The task is to find, among 12 crystals of two elements, one with a mean nearest-neighbour distance of 3.273 Å ± 0.040 Å. The candidates are calculated one after another with AM05 in SIESTA 5.4.2. The mean atomic mass of each candidate is already known and listed below.

```
candidate    structure  mean atomic mass (u)
HfC          rock salt                  95.3
WO3             P6/mmm                  58.0
TaC          rock salt                  96.5
NiCu3       Cu3Au type                  62.3
Ti2W3             C2/m                 129.5
SnSb         rock salt                 120.2
InCu2             C2/m                  80.6
CdS        zinc blende                  72.2
SrAg5           P6/mmm                 104.5
Bi4As           I4/mmm                 182.2
AgRu            P4/mmm                 104.5
HfB2            P6/mmm                  66.7
```

Earlier results for crystals of two elements show that those with a higher mean atomic mass mostly have a larger mean nearest-neighbour distance. This guides the choice of candidates.

We start with NiCu3, which gives 2.491 Å.

Since the value falls short of the target, we turn to a crystal with a higher mean atomic mass, Ti2W3 (129.5 u). Its result is 2.694 Å.

A candidate with a higher mean atomic mass should bring the value up. The next one is Bi4As, whose mean atomic mass is 182.2 u, and it gives 3.246 Å.

Its result lies within the tolerance, so this is the crystal that was looked for.